**Dependence of the volume per atom of NaSbTe2 (R-3m) on strain along [0001] under uniaxial stress**

The aim is to find the strain along [0001] under uniaxial stress at which the volume per atom of NaSbTe2 (R-3m) reaches 31.41 Å³, within 0.03 Å³. This is determined with PBE+D3(BJ) calculations in CP2K. Runs are available at 0, +1.2, +2.4 and +3.6 % and at no intermediate or further settings.

At 0 %, the first calculation gives 30.86 Å³. So far the result is too low. From physics, stretching a crystal usually gives it more volume. Accordingly, +2.4 % was run next, and it gave 31.23 Å³. A linear estimate based on the last two runs gives +3.6 %. This is rounded to the nearest available setting, +3.6 %, which gives 31.42 Å³. The result is within the tolerance, which ends the search. In total, three runs were needed.